## The biaxial strain in the (100) plane at which BiO2 (C2/c) reaches a target mean nearest-neighbour distance

At which biaxial strain in the (100) plane does the mean nearest-neighbour distance of BiO2 (C2/c) reach 2.1172 Å, within 0.0007 Å? r2SCAN calculations in VASP answer this. Only -3, -1.5, 0, +1.5 and +3 % are available as settings for the runs.

At 0 %, the first calculation yields 2.1140 Å. We know that stretching a crystal usually moves its atoms apart. With the current value too low, this points to +3 %, which yields 2.1220 Å. Through the last two results, a straight line hits the target near +1.2 %. At +1.5 %, the nearest setting we can use, we get 2.1172 Å. We accept this result, since it falls within the tolerance around the target 2.1172 Å. The search ends after three runs.